Among 13 crystals that contain germanium, a crystal is sought with a minimum direct gap of 1.02 eV, within a tolerance of 0.10 eV. The minimum direct gap of each candidate is calculated in turn with LDA, using CP2K 2026.2. Previous calculations supply the following values of the mean nearest-neighbour distance for the candidates.

```
candidate       structure  mean nearest-neighbour distance (Å)
Mg2Ge        antifluorite                               2.7476
Si7Ge5               P3m1                               2.3585
Si4Ge5Sn            I-4m2                               2.4028
Si2Ge3Sn             Imm2                               2.4021
GeS2                I-42d                               2.2069
SiGe5                Imm2                               2.3887
Ca3GeS               Pnma                               2.7577
GeBi2Te2Se2           R3m                               2.8899
SiGe11               P3m1                               2.4070
GeSiC2               P3m1                               1.8936
ZrTi2GeO8              P2                               1.9016
Ca3GeS               Imma                               2.7279
Zn2SiGeSe6             R3                               2.3873
```

Previous results for crystals that contain germanium indicate that the minimum direct gap is mostly smaller where the mean nearest-neighbour distance is larger. This relation informs the selection. For Ca3GeS (Pnma), the first candidate, the calculation yields 0.71 eV. Being too low, this value points to a crystal with a smaller mean nearest-neighbour distance. Ca3GeS (Imma), with 2.7279 Å, is calculated next and gives 0.56 eV. For Ca3GeS (Imma), the value departs from the target rather than approaching it. This shows that the mean nearest-neighbour distance is not all that matters, and further candidates are considered. Since the value falls short of the target, the next candidate should have a smaller mean nearest-neighbour distance. The choice falls on SiGe11 (2.4070 Å), which gives 0.36 eV. The outcome for SiGe11 runs against the guiding tendency and takes the value further from the target. The mean nearest-neighbour distance is therefore an imperfect guide, and the search goes on. Since the value falls short of the target, the next candidate should have a smaller mean nearest-neighbour distance. The choice falls on GeS2 (2.2069 Å), which gives 2.62 eV. A straight line through the preceding two results meets the target at a mean nearest-neighbour distance of approximately 2.3486 Å. The candidate closest to this is Si7Ge5, with 2.3585 Å, and it yields 1.00 eV. Accordingly, this is the crystal that was looked for, and no further candidates need be examined.